Screening films that contain silicon by minimum direct gap

Which of 11 films that contain silicon has a minimum direct gap of 2.47 eV, within 0.09 eV? We calculate the minimum direct gap candidate by candidate with PBEsol in Quantum ESPRESSO. Before the search starts, we list the mean nearest-neighbour distance of each candidate from earlier calculations.

| candidate | crystal structure | film | mean nearest-neighbour distance (Å) |
|---|---|---|---|
| Si2N2O(110) | Cmc2_1 | 18.8 Å | 1.6627 |
| SiGeO4(010) | P2_1/c | 6.5 Å | 1.7594 |
| In2Si2O7(110) | C2/m | 15.6 Å | 1.7228 |
| MgSiN2(100) | Pna2_1 | 5.3 Å | 1.7448 |
| ZrSi3O8(100) | Cmmm | 9.1 Å | 1.7717 |
| ZrSiC2(11-20) | P6_3mc | 6.6 Å | 1.9145 |
| BaSiN2(001) | Cmce | 11.3 Å | 1.9595 |
| Si2GeN4(001) | P2_1/m | 13.6 Å | 1.7413 |
| LaNbSi2O8(100) | I-4m2 | 6.9 Å | 1.7303 |
| CdSiN2(11-20) | R3m | 6.3 Å | 1.8081 |
| Al2SiGeO7(010) | Cm | 3.9 Å | 1.7555 |

Among films that contain silicon, a larger mean nearest-neighbour distance has mostly gone together with a smaller minimum direct gap in earlier results, and the search makes use of this.

We begin with Al2SiGeO7(010) and find 1.20 eV. This is too low, so we take a crystal with a smaller mean nearest-neighbour distance next: Si2N2O(110), whose mean nearest-neighbour distance is 1.6627 Å. It gives 3.95 eV. The last two results define a line that meets the target at a mean nearest-neighbour distance of roughly 1.7126 Å. We choose In2Si2O7(110), with 1.7228 Å, and get 2.55 eV. This crystal matches the target of 2.47 eV, and the search stops after three runs.